## Search over strain along [100] under uniaxial stress for a target transverse strain in Sc3InN4 (P2_1/m)

Our aim was to locate the strain along [100] under uniaxial stress at which Sc3InN4 (P2_1/m) has a transverse strain of −0.31 %, allowing a deviation of 0.03 %, and we did this through a series of r2SCAN calculations in VASP 6.6.1. The calculations could only be carried out at -1.5, -0.75, +0.75 and +1.5 %, so the answer has to be read from these settings.

A first run at −1.5 % yielded 0.33 %. The value obtained so far was too high, and since a crystal that is stretched in one direction usually shrinks across it, the search moved to −0.75 %, which gave 0.16 %.

Following a straight line through the previous two results, we expected to meet the target at about +1.32 %. The closest available setting, +1.5 %, gave −0.31 %. This lies within the tolerance, so the search ended here after three runs.